### Locating a prescribed shear modulus within crystals of space group Imm2

Target: a shear modulus of 21.3 GPa, within 3.0 GPa. Candidates: 12 crystals of space group Imm2. Method: PET-OMat-S in UPET, one candidate per run. Known values of the mean nearest-neighbour distance, from previous calculations, for all candidates:

\begin{tabular}{lr}
\hline
candidate & mean nearest-neighbour distance (Å) \\
\hline
Ga2InSbP2 & 2.4738 \\
Ga2InSbN2 & 2.1848 \\
SiGe9 & 2.4677 \\
Zn3SeS2 & 2.3773 \\
InB2Sb3 & 2.3996 \\
TiTa2IrO8 & 1.9988 \\
Al2In3Sb3As2 & 2.6852 \\
Al2CuAg & 2.6532 \\
Ga3Sb2P & 2.4939 \\
NiPdRuSi6 & 2.3857 \\
Al2InAsP2 & 2.4318 \\
NbW3C4 & 2.2030 \\
\hline
\end{tabular}

Previous results on crystals of space group Imm2 indicate that the shear modulus is mostly lower when the mean nearest-neighbour distance is larger. This trend directs the search.

The first candidate is Zn3SeS2. Its shear modulus comes out as 31.5 GPa. This is too high, so the next candidate has a larger mean nearest-neighbour distance: InB2Sb3, with 2.3996 Å. It gives 37.9 GPa. InB2Sb3 moved the value away from the target. The mean nearest-neighbour distance is therefore not the only factor, and the search continues. Since the value is above the target, the search moves to a larger mean nearest-neighbour distance. Ga2InSbP2, at 2.4738 Å, yields 30.1 GPa. Linear estimate from the last two results: a mean nearest-neighbour distance of about 2.5575 Å. The closest remaining candidate is Ga3Sb2P, at 2.4939 Å. Result: 33.1 GPa. The result for Ga3Sb2P moved away from the target, against the rule of thumb. The mean nearest-neighbour distance alone does not decide the outcome. The search continues. Since the value is above the target, the search moves to a larger mean nearest-neighbour distance. Al2CuAg, at 2.6532 Å, yields 32.9 GPa. The value is too high. The candidate Al2In3Sb3As2 has a larger mean nearest-neighbour distance, 2.6852 Å, and its result is 24.1 GPa. This crystal is the one sought, and the search stops after six runs.